The task is to find the share of In replaced by Ga for which the lattice parameter b of AlIn3P4 (Amm2) equals 8.111 Å, allowing 0.020 Å. Runs are done with LDA in CP2K 2026.2. Calculations are limited to the settings 0, 33.3, 66.7 and 100 %.

At 33.3 % the result is 7.972 Å. That is below the target. With only one point the direction is unclear, so a second run at 100 %, giving 7.652 Å. From a linear estimate the target lies at about 4 %. The run at 0 %, as near as is available, gives 8.111 Å. This is close enough to 8.111 Å, so the search ends here, after three runs.